Which of 12 crystals that contain aluminium has a minimum direct gap of 1.811 eV, within 0.100 eV? Candidates are calculated one after another with HSEsol in VASP 6.6.1. Relaxed structures served as input, obtained beforehand with PBEsol.

The table lists the candidates with their known mean atomic masses.

| candidate | structure | mean atomic mass (u) |
|---|---|---|
| GaAlP2 | R3m | 39.7 |
| Y2ScAl3N6 | P3m1 | 32.3 |
| Al2SbP | P3m1 | 51.7 |
| Al2GaAs2P | P3m1 | 50.8 |
| MnAl2O4 | spinel | 24.7 |
| GaAlAs2 | R3m | 61.6 |
| LiAl4Cu3O8 | C2 | 27.1 |
| Sc2AlGaN4 | P3m1 | 30.3 |
| ZnAlInO4 | R3m | 38.7 |
| AlIn2AsP2 | P3m1 | 65.6 |
| MgTiAl2O6 | R-3 | 22.2 |
| AlIn3Sb4 | P3m1 | 107.3 |

Among crystals that contain aluminium, a higher mean atomic mass has mostly gone with a smaller minimum direct gap in earlier results, and the search uses this to choose. For LiAl4Cu3O8, the first candidate, the calculation gives 3.051 eV. Since the result exceeds the target, Al2GaAs2P follows, its mean atomic mass being higher at 50.8 u. The result is 2.230 eV. From a linear estimate the target lies near a mean atomic mass of 62.9 u. Among the candidates left, GaAlAs2 at 61.6 u is closest. It returns 1.814 eV. This is the crystal the search was looking for, found after three runs.